### Search over share of Cd replaced by Hg for a target lattice parameter a in CdS (wurtzite)

For CdS (wurtzite), the goal is a lattice parameter a of 4.1602 Å within 0.0020 Å, and the share of Cd replaced by Hg that gives it is sought through PBEsol calculations in VASP 6.6.1. The available settings were limited to 0, 25, 50, 75 and 100 %.

Starting at 50 %, the calculation gives 4.1514 Å. This is too low, and one run does not show which way to go, so a second run is made at 0 %. It gives 4.1297 Å. From a linear estimate through the last two runs, the target lies near 70 %, so the next run is at 75 %, the closest setting available. It gives 4.1602 Å. With this value inside the tolerance, the search stops after three runs.